We ask at which biaxial strain in the (010) plane the volume per atom of ZrCo5RuGe6 (Cmm2) reaches 13.51 Å³ within 0.05 Å³, and answer this with PBEsol calculations in GPAW. We compute this quantity only at -3, -1.5, 0, +1.5 and +3 %.

A first calculation at 0 % gives 13.23 Å³. With the current value too low, we turn to +3 %, because stretching a crystal usually gives it more volume. This run yields 13.72 Å³.

Drawing a straight line through the two latest results places the target at about +1.7 %. At the nearest setting, +1.5 %, we find 13.48 Å³. This result lies within the tolerance, and the search ends.